The aim of this search is to identify, among 10 crystals of three elements, one whose minimum direct gap equals 3.787 eV to within 0.100 eV. Each candidate was calculated individually with VASP at the PBEsol level. The following table lists, for each candidate, the formation energy established in earlier calculations.

```
candidate  structure  formation energy (eV/atom)
MgSiSb2       Pna2_1                       -0.01
AlIn2Sb3          Cm                       -0.08
LiVO3           C2/c                       -2.41
GaHO2          P2_13                       -1.59
LuAlO3          P3m1                       -3.23
RbClO3        P2_1/m                       -0.85
Si3GeC4         Pmm2                       -0.11
ZnMoN2      P6_3/mmc                       -0.44
K4HF3         P4/mmm                       -2.09
SrCaH4        Pmn2_1                       -0.60
```

Previous results for crystals of three elements show a general tendency for the minimum direct gap to be smaller when the formation energy is higher, and candidates were chosen with this in mind.

Starting with Si3GeC4, the calculated minimum direct gap is 1.367 eV. As the result falls short of the target, we turned to K4HF3, whose formation energy is lower (-2.09 eV/atom). The calculated value is 4.173 eV. The last two results, connected by a straight line, point to a formation energy of around -1.82 eV/atom. Of those remaining, GaHO2 lies nearest at -1.59 eV/atom and yields 2.855 eV. After three runs, the search was stopped without a match. On the basis of the results obtained and the rule used to guide the search, the crystal sought should have a formation energy between -2.09 eV/atom and -1.59 eV/atom, but none of the untried candidates falls within this range. The closest value found was that of K4HF3, at 4.173 eV.